This search concerns Cd5Se2S3 (R3m): which strain along [0001] under uniaxial stress brings its mean nearest-neighbour distance to 2.571 Å, within 0.001 Å? Each run is a calculation with PBE+D4 in CP2K. Calculations are possible at -0.75, 0, +0.75 and +1.5 % and at no other settings.

The initial run at +1.5 % gives a value of 2.581 Å. The value obtained is too high. Physically, stretching a crystal usually moves its atoms apart. The search accordingly proceeds to 0 %, with a result of 2.574 Å. A linear estimate through the two latest runs gives about -0.64 %. The run at the nearest setting, -0.75 %, yields 2.571 Å. The result lies within the tolerance of the target value, so the search is complete after three runs.